Screening crystals that contain lead for a chosen effective electron mass

The question is which of 12 crystals that contain lead has an effective electron mass of 0.133 mₑ within 0.020 mₑ. To answer it, we calculate the effective electron mass with AM05 in SIESTA 5.4.2, taking the candidates one by one. The table below gives the minimum direct gap of every candidate, taken from earlier calculations.

```
candidate   structure  minimum direct gap (eV)
AgPbI3           Cmcm                     1.81
SnPb3Te4       P4/mmm                     0.37
ZnCdPbSe3        P3m1                     1.52
TiSnPb2O6       Fm-3m                     2.49
PbTiO3           Amm2                     2.25
CsPbIF2        P4/mmm                     1.98
CsPbI3         I4/mcm                     1.49
LaNbPb2O6        C2/m                     1.95
CdPbSeS           R3m                     0.93
PbSb2O6         P-31m                     2.24
MgPb2S3          Immm                     1.38
Ag2GePbTe4       Ama2                     0.51
```

Earlier results for crystals that contain lead show that those with a larger minimum direct gap mostly have a larger effective electron mass, and this guides our choice among the candidates.

Beginning with TiSnPb2O6, we find an effective electron mass of 0.295 mₑ. Since the result is too high, LaNbPb2O6 comes next. Its minimum direct gap of 1.95 eV is smaller. The calculation gives 0.352 mₑ. Against the rule of thumb, the result for LaNbPb2O6 moved away from the target, so the minimum direct gap alone does not settle the matter. We proceed with the next step. As the last result is too high, we pick CdPbSeS, whose minimum direct gap of 0.93 eV is smaller, and find 0.209 mₑ. A linear estimate from the last two results places the target near a minimum direct gap of 0.39 eV. Among those left, SnPb3Te4 comes closest with 0.37 eV, and the calculation gives 0.122 mₑ. That falls within the tolerance, so the search ends here with this crystal after four runs.